We determine the biaxial strain in the (11-20) plane at which the in-plane stress of In2CuGeO6 (P-6m2) reaches -2.8 GPa, within 0.2 GPa, using CHGNet 0.3.0 calculations in the chgnet package. Calculations are available only at -3, -1.5, +1.5 and +3 %.

The calculation at +1.5 %, the starting point, gives 0.8 GPa. The value so far is too high. Since more stretching needs more tensile stress, the next run used -1.5 %, which gave -0.8 GPa.

The direction was correct but the step too small. The run at -3 %, beyond the last one, yields -2.7 GPa. The target of -2.8 GPa is thus met within the tolerance, and the search stops here.

In order of execution, the runs are as follows.

| strain (%) | in-plane stress (GPa) |
|---|---|
| 1.5 | 0.8 |
| -1.5 | -0.8 |
| -3 | -2.7 |